The aim is to find, among 13 bismuth-doped crystals, a crystal whose maximum gap near the Fermi level is 0.369 eV to within 0.070 eV. Candidates are calculated one after another using GFN1-xTB in tblite 0.8.0.

Values of the change in volume per atom, known from earlier calculations, are listed for all candidates below.

<table>
<tr><th>candidate</th><th>crystal structure</th><th>defect</th><th>change in volume (%)</th></tr>
<tr><td>WSe2</td><td>P6_3/mmc</td><td>Bi-doped, cell of 24 atoms</td><td>1.00</td></tr>
<tr><td>Si5SnC6</td><td>Cm</td><td>Bi-doped, cell of 48 atoms</td><td>0.73</td></tr>
<tr><td>Si4SnC5</td><td>P3m1</td><td>Bi-doped, cell of 40 atoms</td><td>1.86</td></tr>
<tr><td>WMoSe3S</td><td>P3m1</td><td>Bi-doped, cell of 24 atoms</td><td>3.03</td></tr>
<tr><td>Si7Ge3</td><td>Cm</td><td>Bi-doped, cell of 30 atoms</td><td>1.37</td></tr>
<tr><td>Si5Ge3</td><td>Cm</td><td>Bi-doped, cell of 32 atoms</td><td>1.34</td></tr>
<tr><td>SiC</td><td>I-4m2</td><td>Bi-doped, +0.5% biaxial strain in the (001) plane, cell of 32 atoms</td><td>1.44</td></tr>
<tr><td>Si4GeC5</td><td>P3m1</td><td>Bi-doped, cell of 40 atoms</td><td>2.29</td></tr>
<tr><td>SiGe</td><td>Pmm2</td><td>Bi-doped, cell of 32 atoms</td><td>1.34</td></tr>
<tr><td>Si8GeSn</td><td>R3m</td><td>Bi-doped, cell of 40 atoms</td><td>0.31</td></tr>
<tr><td>BAs</td><td>zinc blende</td><td>Bi-doped, cell of 54 atoms</td><td>1.51</td></tr>
<tr><td>WMoSe4</td><td>P-6m2</td><td>Bi-doped, +2.4% biaxial strain in the (0001) plane, cell of 24 atoms</td><td>−1.08</td></tr>
<tr><td>Cu2HgBr4</td><td>I-42m</td><td>Bi-doped, cell of 35 atoms</td><td>2.42</td></tr>
</table>

The selection is guided by a trend seen in earlier results for bismuth-doped crystals: those with a larger change in volume per atom tend to have a larger maximum gap near the Fermi level. The search starts with Bi-doped Si5Ge3, and the result is 0.242 eV. Since the value falls short of the target, the next candidate has a larger change in volume per atom. This is Bi-doped BAs (1.51 %), which yields 1.156 eV. Since the value exceeds the target, the next candidate has a smaller change in volume per atom. This is Bi-doped Si7Ge3 (1.37 %), which yields 0.388 eV. This candidate satisfies the target within the tolerance, which completes the search after three runs.